To find the shear strain between [11-20] and [1-100] at which the mean nearest-neighbour distance of Ge3C (P3m1) comes to 2.169 Å within 0.001 Å, we ran GFN1-xTB calculations in tblite. Calculations could be set up at 0, +1.12, +2.25 and +3.38 % and at no other settings.

We started at 0 %, which gave 2.180 Å. After the first run at the end of the range gave too high a value, the only settings left were on one side of it. We ran +2.25 % next. The result was 2.173 Å. Drawing a straight line through the last two results put the target near +3.5 %. The closest setting we could use was +3.38 %. It gave 2.169 Å. This was close enough to 2.169 Å, which ended the search after three runs.

The table below lists every run in the order it was carried out.

```
strain (%)  mean nearest-neighbour distance (Å)
0                                         2.180
2.25                                      2.173
3.38                                      2.169
```